We look for a crystal with an ionisation energy of 3.73 eV, within 0.20 eV, among 12 films that contain silicon, calculating one candidate after another with RPBE in VASP 6.6.1. Each structure had first been relaxed with PBEsol, a separate method from that used for the calculations themselves. Here are the candidates alongside their band gap, as found in earlier calculations.

\begin{tabular}{lrrr}
\hline
candidate & crystal structure & film & band gap (eV) \\
\hline
SiO2(0001) & P3\_221 & 10.9 Å & 3.90 \\
Si3Ge(11-20) & R3m & 5.8 Å, H-capped & 1.54 \\
ZrSiO4(100) & I-4m2 & 3.7 Å & 3.86 \\
SiC(10-10) & P6\_3mc & 10.7 Å, H-capped & 2.59 \\
HfNiSi(110) & half-Heusler & 4.0 Å & 0.23 \\
SiGeSn2(11-20) & R3m & 8.6 Å, H-capped & 1.02 \\
BaSiN2(001) & Cmce & 11.3 Å & 1.92 \\
SiGeSn(100) & Ima2 & 8.2 Å, H-capped & 1.00 \\
SiGe(010) & Imm2 & 6.5 Å, H-capped & 0.87 \\
Si3N4(0001) & P6\_3/m & 4.4 Å & 1.27 \\
Si5Ge(100) & I-4m2 & 7.8 Å, H-capped & 1.24 \\
SiGeO4(001) & P2\_1 & 7.0 Å & 2.85 \\
\hline
\end{tabular}

Among films that contain silicon, a larger band gap has usually gone hand in hand with a higher ionisation energy. That pattern steers the search.

The first candidate is ZrSiO4(100), with an ionisation energy of 7.18 eV. That is too high, so the next candidate should have a smaller band gap: Si3N4(0001), with 1.27 eV. It gives 5.72 eV. The last result is too high. Going to a smaller band gap means HfNiSi(110), with 0.23 eV, and its result is 3.73 eV. That settles it: this is the crystal that meets the target of 3.73 eV.